We look for the pressure that brings the mean nearest-neighbour distance of Al2AgSn2Sb (P-6m2) to 2.881 Å, to within 0.004 Å, with PBE calculations run in VASP. Calculations are limited to the settings 0, 1.5, 3 and 6 GPa.

The run at 0 GPa comes first and returns 2.920 Å. So far the result is too high, and pressure usually brings the atoms closer together. The search therefore moves to 3 GPa and obtains 2.879 Å. That meets the target 2.881 Å within the tolerance. Search complete after two runs.